We now use VASP and PBEsol to find out at what biaxial strain in the (001) plane the volume per atom of CoMoSi (half-Heusler) comes to 13.651 Å³, allowing a tolerance of 0.020 Å³. Only the following settings are available for the runs: -3, -2, -1 and 0 %.

At 0 %, the first run comes out at 13.791 Å³. With the value currently too high, we can use the fact that stretching a crystal usually gives it more volume. This points us to -1 %, which gives 13.651 Å³. This is near enough to 13.651 Å³, so we stop after two runs.